To find which of 8 crystals that contain lead has an elastic constant C12 of 124.7 GPa within 4.0 GPa, calculations with PET-OMat-S in UPET were carried out candidate by candidate. Values of the mean nearest-neighbour distance, obtained in earlier calculations, are available for all candidates and are listed below.

| candidate | mean nearest-neighbour distance (Å) |
|---|---|
| Ge6SnPb (P3m1) | 2.58 |
| Sc3PbC (Pm-3m) | 2.47 |
| GePbTeSe (P4/mmm) | 3.05 |
| Cr3Mo3Pb2 (R32) | 2.61 |
| TiFe2PbO6 (R3) | 2.02 |
| Sn2PbTe2Se (P3m1) | 3.09 |
| HgPb3Se4 (R-3m) | 3.04 |
| PbZrO3 (cubic perovskite) | 2.27 |

Earlier results for crystals that contain lead show that those with a larger mean nearest-neighbour distance mostly have a lower elastic constant C12. This relation was used to guide the choice of candidates.

First, Cr3Mo3Pb2 was calculated, yielding an elastic constant C12 of 113.0 GPa. A crystal with a smaller mean nearest-neighbour distance was needed after this low value, and Sc3PbC, at 2.47 Å, was calculated, giving 39.1 GPa. For Sc3PbC, the value departed from the target, showing that the mean nearest-neighbour distance is not all that matters. The search went on. As the value fell short of the target, TiFe2PbO6, whose mean nearest-neighbour distance is smaller at 2.02 Å, was calculated next and gave 123.7 GPa. This crystal was therefore identified as the one sought, after three runs.